At which pressure does the lattice parameter a of ZrZnH6 (R-3m) reach 3.249 Å, within 0.008 Å? We answer this with PET-OMAD-S calculations in UPET. The settings available for the runs are 0, 5, 10 and 20 GPa, and no others.

We start at 0 GPa and get 3.295 Å.

Our value is too high, and pressure usually shortens the lattice parameters. The search therefore moves to 5 GPa, where we get 3.248 Å.

This meets the target of 3.249 Å within the tolerance. The search is complete.

The runs, interpolated, would give exactly 3.249 Å at about 4.89 GPa.